Using the unnamed code with PBEsol, we search for the uniaxial strain along x that gives CdI2 (CdI2 type) a minimum direct gap of 2.55 eV, accepting any result within 0.01 eV of this value. Within the present set of calculations, the setting can take only the values -1.5, -0.5, 0, +2 and +2.5 %, and values in between are not accessible.

We begin at +2 %, where the calculation yields 2.44 eV.

Since the value is too low and a single point cannot indicate which way to proceed, a second run at 0 % follows. It gives 2.55 eV.

The result therefore agrees with the target of 2.55 eV within the tolerance, and no further runs are needed.